Our goal is an effective hole mass of 0.20 mₑ, within 0.01 mₑ, among 13 crystals that contain cadmium. We run PBEsol in the unnamed plane-wave code on one candidate at a time. The table below lists the band gap of each candidate, taken from earlier calculations.

```
candidate          band gap (eV)
ZnCd2Te3 (Cmc2_1)          0.842
ZnCd3Te2S2 (Cmm2)          0.483
Zn2Cd3Te5 (R3m)            0.686
ZnCd3Se4 (P-43m)           0.622
MgCdSn2P4 (I-4)            0.853
Cd6SeS5 (P31m)             0.980
GaCd2AgS4 (I-42m)          0.891
Mg3CdTe4 (Pm)              1.794
Mg2ZnCd2Te5 (R3m)          1.042
Zn3CdSn2O8 (Pm)            0.707
Cd2SiGeAs3P (P1)           0.437
Mg2Cd4SeS5 (P3m1)          0.935
Zn2CdHgS4 (R3m)            0.599
```

Among crystals that contain cadmium, a larger band gap mostly goes with a larger effective hole mass, according to earlier results. That helps us decide which candidate to try.

1. The first candidate is ZnCd2Te3, and its effective hole mass comes out as 0.18 mₑ.
2. Too low. We pick MgCdSn2P4, whose band gap is larger at 0.853 eV, and obtain 0.20 mₑ.

Its value is close enough to 0.20 mₑ, which makes it the crystal we wanted. The search took two runs.